Setting the volume per atom of Cd3TeSe2 (Cmc2_1) by variation of strain along [100] under uniaxial stress

For Cd3TeSe2 (Cmc2_1), the strain along [100] under uniaxial stress is varied until the volume per atom comes to 30.012 Å³ within 0.020 Å³. Method: PBEsol, program: the unnamed code. The available settings are limited to -3.6, -2.4, -1.2 and 0 %.

At −2.4 %, 29.782 Å³ is obtained. Because stretching a crystal usually gives it more volume, and the value obtained so far is too low, the search was moved to −1.2 %. This run gave 29.905 Å³. By a straight line through the two latest results, the target lies at about −0.2 %. The run at 0 %, nearest to it, gives 30.016 Å³. This is within the tolerance, and the search ends.